**Finding the biaxial strain in the (0001) plane that gives Ga8As4P3N (R3m) a wanted mean nearest-neighbour distance**

The question is which biaxial strain in the (0001) plane gives Ga8As4P3N (R3m) a mean nearest-neighbour distance of 2.274 Å, allowing a deviation of 0.001 Å. I answer it with the unnamed code, at the PBEsol level. I can only run calculations at the following settings: -0.75, 0, +0.75 and +1.5 %.

At 0 % the result is 2.263 Å. So far the result is too low. It is known that stretching a crystal usually moves its atoms apart. This points me to +1.5 %, and that run gives 2.274 Å. With this value inside the tolerance, the search is complete after two runs.